# Locating a crystal with a given band gap among crystals that contain arsenic

Among 12 crystals that contain arsenic, which one has a band gap of 3.54 eV, to within 0.10 eV? Each candidate is calculated in turn with mBJ, using VASP 6.6.1. The geometries come from an earlier relaxation with PBEsol. The following table gives the known mean atomic mass for each candidate.

```
candidate              mean atomic mass (u)
LiMgAs (half-Heusler)                 35.39
FeAs4 (C2/c)                          71.11
GaInAs2 (R3m)                         83.60
ZnGeAsP (I2_12_12_1)                  60.98
AlInAs2 (R3m)                         72.91
Ga2SbAs (P-4m2)                       84.03
AlAsO4 (P3_121)                       27.65
Al2SbAs (R3m)                         62.66
Al3In3SbAs2P3 (Cm)                    65.83
AlGa4As5 (I-4)                        68.05
Al5GaSbAs5 (Pm)                       58.42
Al2BiAs (P3m1)                        84.47
```

For crystals that contain arsenic, previous calculations suggest that as the mean atomic mass rises, the band gap tends to fall. We choose the next candidate on that basis.

The search begins with ZnGeAsP, for which the result is 1.55 eV. The result is below the target, so we move to a crystal with a lower mean atomic mass. We choose LiMgAs (35.39 u), which gives 2.07 eV. Too low. A lower mean atomic mass should help, so AlAsO4 is next, with a mean atomic mass of 27.65 u. It gives 6.29 eV. After three runs, the search stops without a match. Judging by the results so far and the rule that guided the search, the crystal we want should have a mean atomic mass between 27.65 u and 35.39 u, but none of the untried candidates falls in that range. The closest result was that of LiMgAs, at 2.07 eV.